The goal is the strain along [001] under uniaxial stress that brings the volume per atom of Al2GaInSb4 (Cm) to 30.500 Å³, with a tolerance of 0.010 Å³. The runs use PBEsol in VASP. We can run calculations only at -1, -0.5, 0, +0.5 and +1 %.

We start at +0.5 % and obtain 30.426 Å³. The current result is too low, and stretching a crystal usually gives it more volume. The next run therefore uses +1 % and yields 30.498 Å³. The result matches the target of 30.500 Å³ within the tolerance, and the search stops after two runs.